**Searching arsenic-doped crystals for a target maximum gap near the Fermi level**

I look among 13 arsenic-doped crystals for one with a maximum gap near the Fermi level of 0.49 eV within 0.02 eV, calculating each candidate in turn with PBE+D3(BJ) in GPAW. For each candidate, the distance to the site's neighbours is available from earlier calculations:

| candidate | crystal structure | defect | mean distance to neighbours (Å) |
|---|---|---|---|
| W2TeS3 | P3m1 | As-doped, cell of 24 atoms | 2.55 |
| W3MoSe8 | P-6m2 | As-doped, cell of 36 atoms | 2.53 |
| WMoTeS3 | P3m1 | As-doped, cell of 24 atoms | 2.56 |
| Mo2TeS3 | P3m1 | As-doped, cell of 24 atoms | 2.58 |
| WSe2 | P6_3/mmc | As-doped, cell of 24 atoms | 2.53 |
| MoTeSe | P-6m2 | As-doped, cell of 24 atoms | 2.55 |
| Ga2In2TeSe3 | P3m1 | As-doped, cell of 32 atoms | 2.59 |
| GeSiC2 | P-6m2 | As-doped, cell of 36 atoms | 2.28 |
| W3MoSe3S5 | P3m1 | As-doped, cell of 36 atoms | 2.54 |
| Mo4Se3S5 | P3m1 | As-doped, cell of 36 atoms | 2.53 |
| ZrHfS4 | P-3m1 | As-doped, +1.5% biaxial strain in the (0001) plane, cell of 24 atoms | 2.69 |
| SnSeS | P3m1 | As-doped, cell of 36 atoms | 2.70 |
| W4Te3Se5 | P3m1 | As-doped, cell of 36 atoms | 2.55 |

Among arsenic-doped crystals, those with a larger distance to the site's neighbours have mostly shown a smaller maximum gap near the Fermi level in earlier results. I relied on this when selecting candidates. Starting with As-doped SnSeS, I obtain a maximum gap near the Fermi level of 0.24 eV. The last result falls short, so I turn to As-doped Ga2In2TeSe3, whose distance to the site's neighbours of 2.59 Å is smaller. This gives 0.22 eV. Contrary to the rule of thumb, As-doped Ga2In2TeSe3 took the value further from the target. The distance to the site's neighbours clearly does not decide everything, and I go on. Since the value is below the target, I choose As-doped W3MoSe8, whose distance to the site's neighbours is smaller at 2.53 Å. Its result is 0.48 eV. As-doped W3MoSe8 gives 0.48 eV and so meets the target of 0.49 eV, after three runs in all.